Matching a target effective hole mass among crystals of space group P3m1 that contain selenium

Among 12 crystals of space group P3m1 that contain selenium, we look for one with an effective hole mass of 0.29 mₑ, within 0.02 mₑ, calculating each candidate separately with PBEsol in VASP 6.6.1. Below, the band gap of each candidate is given as found in earlier calculations.

```
candidate,band gap (eV)
Sn4TeSe4S3,0.45
Cd5PbSe3S3,0.90
Zn5CdSe2S4,1.33
Mg3CdSeS3,2.06
Mg3Se2S,2.56
Cd3HgSeS3,0.30
Mg8Hg4Te7Se4S,0.30
Mg2Cd4Se3S3,1.08
Mg4Cd4Te7Se,1.12
Zn8SeS7,1.57
MgZn5Se3S3,1.55
Mg5HgTeSe5,0.54
```

Earlier results indicate that, for crystals of space group P3m1 that contain selenium, the effective hole mass is mostly larger where the band gap is larger. The choice of candidates follows this pattern.

1. First in line is Mg3Se2S, with a calculated value of 0.58 mₑ.
2. Since the value is too high, we turn to Mg4Cd4Te7Se, with a smaller band gap of 1.12 eV. The result is 0.29 mₑ.

That matches the target of 0.29 mₑ, so this is the crystal that was sought.